Looking for the pressure that gives SrSnPb2 (P4/mmm) the wanted mean nearest-neighbour distance

Looking for the pressure that puts the mean nearest-neighbour distance of SrSnPb2 (P4/mmm) at 3.512 Å to within 0.002 Å, using PBE calculations in Quantum ESPRESSO 7.5. The available settings are limited to 0, 0.5, 1 and 1.5 GPa, and the answer must be sought among these.

At 0 GPa the first run comes out at 3.526 Å. 0.5 GPa is the next setting to try, since the current value is too high and pressure usually brings the atoms closer together. It comes out at 3.511 Å. Close enough to 3.512 Å, so we're done.